For LaN (rock salt), the aim was to find the pressure at which the shortest interatomic distance came to 2.620 Å, to within 0.004 Å. This was done by calculations with PBE, using the unnamed code. Only the settings -2, -1, 0, 0.3, 0.7, 1.5, 3, 5, 7.5 and 10 GPa were open to calculation.

The search began at 0 GPa, where the value came out at 2.655 Å.

So far the result had been too high. It is known that pressure usually brings the atoms closer together. The search therefore moved to 5 GPa, and this gave 2.622 Å.

The result was therefore close enough to the target of 2.620 Å, and no further runs were made.